We determine the share of In replaced by Cd at which In2SbP (R3m) attains a lattice parameter c of 22.618 Å to within 0.030 Å, using PBE in the unnamed plane-wave code. Only the settings 0, 7.14, 12.5 and 25 % are admissible for the calculations.

The first run, at 7.14 %, gives 22.125 Å. This is too low, and one run does not show which direction raises it. A second run at 25 % gives 22.608 Å. This lies within the tolerance, and the search ends after two runs.